# Setting the share of Mg replaced by Sb to get the target lattice parameter b for Mg2PN3 (Cmc2_1)

I wanted to find the share of Mg replaced by Sb at which Mg2PN3 (Cmc2_1) has a lattice parameter b of 5.86 Å (tolerance 0.04 Å), so I ran the unnamed code with r2SCAN at several settings. Of all the settings, only 0, 6.25, 12.5 and 25 % are open to me for runs.

Starting at 25 %, I got a value of 5.95 Å. The value from my first run was too high, and that run had used the last setting available in that direction. That left one side only, so I tried 12.5 % and got 5.74 Å. I ended without a setting that works. 12.5 % and 25 % are adjacent settings whose results bracket 5.86 Å, yet both miss the tolerance. 25 % comes closest at 5.95 Å, and interpolating linearly puts the target near 19.6 %.